We're searching for the strain along [001] under uniaxial stress that gives CsOs2O6 (Fd-3m) a volume per atom of 15.17 Å³, plus or minus 0.01 Å³, by running SevenNet-0 in SevenNet at several settings. Runs exist for 0, +1, +2 and +3 %. Those are the only settings we can pick from.

We start at 0 % and get 15.09 Å³.
The value so far is too low. We know that stretching a crystal usually gives it more volume, so the next setting should lie on the side that corrects this. That points to +1 %, which gives 15.15 Å³.
That went the right way without reaching the target. Going further, to +2 %, gives 15.21 Å³.
The search ends without a match. Settings +1 % and +2 % are neighbours, and the target of 15.17 Å³ lies between their results, but neither result is within the tolerance. The closer of the two is +1 %, at 15.15 Å³. Drawing a straight line between the two results, the target would be reached at about +1.3 %.